The search covers 12 crystals that contain germanium, with the goal of a minimum direct gap of 1.7 eV to within 0.2 eV. Candidates are calculated one by one with RPBE as implemented in SIESTA.

Values of the mean nearest-neighbour distance for the candidates are known from earlier calculations and are collected below.

| candidate | structure | mean nearest-neighbour distance (Å) |
|---|---|---|
| TiGe3O8 | Cmmm | 1.92 |
| Zr2GeO6 | C2 | 1.87 |
| SiGe | zinc blende | 2.46 |
| Mg2GeSe3 | P-3m1 | 2.83 |
| TiGe | zinc blende | 2.57 |
| Hf3GeO8 | P3 | 1.88 |
| HfSi2GeO8 | Immm | 1.86 |
| MgZn3GeO6 | R3m | 2.00 |
| SiGeO4 | F-43m | 1.65 |
| ZrGeO3 | cubic perovskite | 2.25 |
| Ti2GeO6 | C2 | 1.81 |
| Si3Ge | Imm2 | 2.40 |

For crystals that contain germanium, earlier results show a general trend: where the mean nearest-neighbour distance is larger, the minimum direct gap is mostly smaller. This trend guides the choice.

For the first candidate, Si3Ge, the calculated minimum direct gap is 0.7 eV. Since the result is below the target, a crystal with a smaller mean nearest-neighbour distance is chosen next. This is ZrGeO3, whose mean nearest-neighbour distance is 2.25 Å, and its result is 1.8 eV. Since this result is within the tolerance of the target value, the search among the candidates is complete.